Dependence of the volume per atom of CdSe (zinc blende) on share of Se replaced by S

At what share of Se replaced by S does the volume per atom of CdSe (zinc blende) equal 26.38 Å³ to within 0.20 Å³? This is determined by PBEsol calculations in VASP. Runs can be performed at 0, 25, 50, 75 and 100 %, and at no other setting.

Starting at 100 %, the result is 24.81 Å³. With 75 %, the next run gives 25.63 Å³. This setting was chosen because the first run, made at the outermost available setting, gave a value below the target, which leaves settings on one side only.

A straight line through the last two runs reaches the target at about 52 %. The nearest available setting is 50 %, which gives 26.48 Å³. The tolerance is met, and no further runs are needed. The search took three runs.